### Finding the biaxial strain in the (001) plane at which AlGa3AsP3 (Cm) reaches a wanted mean nearest-neighbour distance

I want the biaxial strain in the (001) plane at which AlGa3AsP3 (Cm) has a mean nearest-neighbour distance of 2.4345 Å, to within 0.0010 Å. To find it, I run GFN1-xTB calculations in tblite. Only the following settings can be computed: 0, +1, +2 and +3 %.

The first run, at 0 %, gives 2.4131 Å. With the value too low, I use the fact that stretching a crystal usually moves its atoms apart and pick +2 % next. This gives 2.4274 Å. The straight line through the last two runs crosses the target at about +3.0 %. I therefore calculate at +3 %, the nearest setting, which yields 2.4340 Å. This satisfies the tolerance, so no further run is needed.